The biaxial strain in its plane needed for a given minimum direct gap of Hf2Pt2Se3S5 (single layer)

For Hf2Pt2Se3S5 (single layer), the question is which biaxial strain in its plane gives a minimum direct gap of 1.574 eV, with a tolerance of 0.010 eV. The runs use r2SCAN+rVV10 in VASP. All structures used here had previously been relaxed with PBEsol. Calculations are available only at 0, +0.75, +1.5 and +3 %.

The calculation at 0 %, the first in the series, gives 1.433 eV. At the first setting, which lies at the edge of the range, the value was too low. The search continues on the only side left, with +0.75 %, and the result is 1.509 eV. On a straight line through the last two runs, the target falls at roughly +1.39 %. The next run is therefore at +1.5 %, which gives 1.579 eV. That is close enough to the target of 1.574 eV, and the search stops here.